# Finding the biaxial strain in the (100) plane that gives WMoSiC (Pmm2) the wanted density

Here the target is a density of 10.10 g/cm³ for WMoSiC (Pmm2), within 0.01 g/cm³, and the quantity we vary is the biaxial strain in the (100) plane. Calculations are done with PBE in GPAW. Keep in mind that calculations are available only at -0.5, 0, +0.5 and +1 %, so the answer has to be one of these settings.

We start at 0 % and obtain 10.21 g/cm³. So far the result is too high. Recall that stretching a crystal usually lowers its density. Following that, we try +1 % next and obtain 10.10 g/cm³. This is within the tolerance, so the search stops here.